Goal for Ba2SrHf3O9 (P4/mmm): find the pressure that gives a volume per atom of 13.878 Å³, to within 0.020 Å³. Runs are done in Quantum ESPRESSO at the PBEsol level. Calculations are limited to 0, 1.5, 3, 4.5 and 6 GPa.

First run at 3 GPa: 13.982 Å³.

Pressure lowers the volume per atom. With the value too high, that points to 4.5 GPa as the next setting. Result: 13.871 Å³.

That is within the tolerance of the target, so the search stops here.